Au (fcc): setting the density by varying the biaxial strain in the (110) plane

A density of 18.00 g/cm³, within 0.04 g/cm³, is targeted for Au (fcc) by varying the biaxial strain in the (110) plane. All runs were made in MACE with MACE-MPA-0. It should be kept in mind that calculations are possible at -1.5, 0, +1.5 and +3 % and at no other settings.

The initial run was done at −1.5 % and yields 18.20 g/cm³.

The value so far is too high. Since stretching a crystal usually lowers its density, the next run uses +1.5 %, which gives 17.90 g/cm³.

From a straight line through the two most recent results, the target should be met near +0.5 %. The run was made at 0 %, the nearest possible setting, giving 18.09 g/cm³.

Neither 0 % nor +1.5 % gives a result within tolerance, although the target of 18.00 g/cm³ lies between them and no setting exists in between. The nearer of the two is 0 %, at 18.09 g/cm³. Interpolating linearly, the target would be reached at about +0.7 %.